Tuning the band gap of GaN (zinc blende) by biaxial strain in the plane normal to [001]

For GaN (zinc blende), the band gap should reach 2.05 eV, give or take 0.02 eV. The setting varied is the biaxial strain in the plane normal to [001], and each run uses r2SCAN in the unnamed plane-wave code. Runs are available only at the following settings: 0, +0.5, +1, +1.5, +2, +2.5 and +3 %.

The first run, at 0 %, gives 2.17 eV.

Since the first value, taken at one end of the available settings, was too high, the remaining candidates all lie on a single side. Next comes +0.5 %, and it gives 2.11 eV.

A linear estimate from the last two runs points to about +1.00 %. The run is made at +1 %, the nearest available setting, and yields 2.04 eV.

This result is close enough to the target of 2.05 eV, and the search stops after three runs.

Each run described above appears in the table below, in the order in which it was carried out.

```
strain (%)  band gap (eV)
0                    2.17
0.5                  2.11
1                    2.04
```